The objective was a strain normal to the plane of −1.01 % (tolerance 0.10 %) for SiC (zinc blende), adjusted through the biaxial strain in the (111) plane. Runs were done in LAMMPS 22 Jul 2025 with EDIP. The available runs covered -2, -1, +1 and +2 %, and nothing in between or beyond.

Run one was done at −1 % and gave 0.48 %. The last result was too high. The next setting, +1 %, was chosen on the side indicated by the fact that a crystal that is stretched in a plane usually gets thinner across it. It gave −0.51 %. By linear estimate from the two latest runs, the target lay near +2.0 %. The next run used +2 % and gave −1.07 %. That value lay within the tolerance, and the search was closed.